One by one, 10 crystals that contain nitrogen are calculated with PET-OMAD-S in UPET 0.3.1, with the goal of finding an elastic constant C11 of 126 GPa within 20 GPa.

Earlier calculations provide the formation energy for all of the candidates, summarised in the table that follows.

| candidate | structure | formation energy (eV/atom) |
|---|---|---|
| Ca3TlN | Pm-3m | −0.7263 |
| AlB2N3 | P3m1 | −1.0842 |
| Li3AgH8N4 | I-4 | −0.4146 |
| Ti2WCN2 | P3m1 | −1.1665 |
| Zr3VC2N2 | R3m | −1.2743 |
| Hf4C3N | Pm-3m | −1.3075 |
| Sc2AlIn2N5 | R-3m | −0.9730 |
| KLi3H8N4 | I-4 | −0.5286 |
| AlW2N3 | P3m1 | −0.5901 |
| Ti2NbW3N6 | P3m1 | −0.9753 |

The choice of candidates is guided by earlier results for crystals that contain nitrogen, in which a higher formation energy usually came with a lower elastic constant C11. We begin with KLi3H8N4, for which the calculation gives 34 GPa. As the value is too low, the next candidate should have a lower formation energy. For Ca3TlN, with −0.7263 eV/atom, the calculation gives 85 GPa. The last two results, joined by a straight line, point to a formation energy of about −0.8852 eV/atom. We take Sc2AlIn2N5, whose formation energy of −0.9730 eV/atom is closest, and obtain 371 GPa. After three runs, the search closes without finding the crystal it was looking for. Judging from the results and the guiding rule, that crystal should have a formation energy somewhere between −0.9730 eV/atom and −0.7263 eV/atom, yet no remaining candidate lies in this interval. The nearest value obtained was 85 GPa, for Ca3TlN.